Goal: a Debye temperature of 429.3 K, within 9.0 K, among 11 crystals of space group Cm. Candidates are run singly with PET-OMat-S in UPET 0.3.1. The mean nearest-neighbour distance of each candidate is known from earlier calculations and is listed below.

| candidate | mean nearest-neighbour distance (Å) |
|---|---|
| Nb2W2As3P5 | 2.500 |
| Zn3HgSe2S2 | 2.443 |
| Si7Ge4Sn | 2.420 |
| Al2GaIn2Sb5 | 2.730 |
| Cd5Te2Se2S | 2.680 |
| Si3GeSn2 | 2.479 |
| Al3Sb2As | 2.573 |
| AlGa5Sb4As2 | 2.576 |
| Al4In2As5P | 2.470 |
| Si7Ge8C | 2.298 |
| WMo2C3 | 2.198 |

Earlier results for crystals of space group Cm show that those with a larger mean nearest-neighbour distance mostly have a lower Debye temperature. This guides the choice of the next candidate.

1. Zn3HgSe2S2 is calculated first and gives 243.4 K.
2. The value is too low. WMo2C3, whose mean nearest-neighbour distance is smaller at 2.198 Å, gives 706.0 K.
3. Estimating linearly, the target corresponds to a mean nearest-neighbour distance of about 2.345 Å. Si7Ge8C, at 2.298 Å, is run next and gives 435.1 K.

The result lies within the tolerance, so the search stops at this crystal.